For GaP (zinc blende), we look for the pressure at which the volume per atom equals 20.618 Å³ within 0.020 Å³. Each run uses MACE-MPA-0 in MACE. The calculations cover only the settings 0, 0.5, 1 and 1.5 GPa.

We start the search at 0 GPa, which gives 20.883 Å³.

The value so far is too high. Since pressure lowers the volume per atom, the next run moves to 1 GPa, which gives 20.628 Å³. With this value inside the tolerance, the search stops. It takes two runs in all.